### Pressure as a control on the density of TaSiSnC (Pmm2)

Calculations with PBE in CP2K 2026.2 serve to locate the pressure at which TaSiSnC (Pmm2) reaches a density of 8.70 g/cm³, within 0.03 g/cm³. Only the settings 0, 2.5, 5, 7.5 and 10 GPa were available for the runs.

With the setting at 5 GPa, the first result is 8.52 g/cm³. So far the result is too low, and because pressure raises the density, the search moves to 7.5 GPa. There the calculation gives 8.68 g/cm³. That result lies close enough to 8.70 g/cm³, so no further run is needed.